This memo reports a search for the pressure at which Ge3C2 (Imm2) has a volume per atom of 13.666 Å³, to within 0.080 Å³. All runs use rev-vdW-DF2 in Quantum ESPRESSO 7.5. Runs are available only at 0, 4, 8 and 16 GPa.

First, at 16 GPa: 12.521 Å³. The value so far is too low. Since pressure lowers the volume per atom, the next run moves to 4 GPa, which gives 13.610 Å³. This lies within tolerance of the target of 13.666 Å³, and the search ends after two runs.